Looking through crystals of space group C2 for the target formation energy

This search covers 15 crystals of space group C2. The aim is a formation energy of −1.021 eV/atom, within 0.100 eV/atom, calculated with MACE-MPA-0 in MACE 0.3.16, one crystal after another.

Below, the table gives each candidate with its mean nearest-neighbour distance from earlier calculations.

| candidate | mean nearest-neighbour distance (Å) |
|---|---|
| Au5Sn | 2.9574 |
| NaGaSiGeO6 | 1.7809 |
| Nb2S5 | 2.3194 |
| Tl3Cu5O4 | 2.0174 |
| Ga3InB2P6 | 2.1470 |
| GaIn10Sn | 3.2676 |
| Li4Al3GaO8 | 1.8331 |
| ZnAu2SiSe2S2 | 2.3123 |
| TaNb3P4 | 2.5129 |
| Li6HS2I | 2.2178 |
| K2TaNbO6 | 2.1280 |
| Si3Ge | 2.3705 |
| CuAuSn6Bi2 | 2.8416 |
| AlGa2SbAs2 | 2.5187 |
| SnSeS | 2.4776 |

The choice follows a trend from earlier results: in crystals of space group C2, the mean nearest-neighbour distance and formation energy mostly rise together, so a larger mean nearest-neighbour distance points to a higher formation energy.

We begin the search at NaGaSiGeO6, which yields −2.260 eV/atom. Below target, so a larger mean nearest-neighbour distance is next: Nb2S5 (2.3194 Å) gives −0.665 eV/atom. The linear estimate from the last two results points to a mean nearest-neighbour distance near 2.1992 Å. The closest remaining candidate is Li6HS2I, at 2.2178 Å. Result: −1.026 eV/atom. This crystal is the one the search looks for, so it stops here.